Which of these 9 crystals of two elements has an effective electron mass of 0.42 mₑ, within 0.01 mₑ? I calculate the effective electron mass one candidate at a time, with PBE+D3(BJ) in GPAW 26.7.0. All structures had been relaxed with PBE first.

Each candidate's band gap, taken from earlier calculations, is shown below.

```
candidate  structure  band gap (eV)
CdP2          Pna2_1          1.419
Ga2O3           R-3c          2.360
NaS            P-62m          0.851
SiO2          P3_221          5.781
SiO2          P3_121          5.710
GeO2          P3_121          3.252
AlSb        wurtzite          0.993
AlAs        wurtzite          1.708
CdSb2         Pna2_1          0.556
```

My choice follows earlier results for crystals of two elements, in which the effective electron mass is mostly larger where the band gap is larger.

1. I begin with AlSb and get an effective electron mass of 0.15 mₑ.
2. Below target. The next choice is GeO2, with a larger band gap of 3.252 eV, giving 0.42 mₑ.

So this is the one, and I stop here.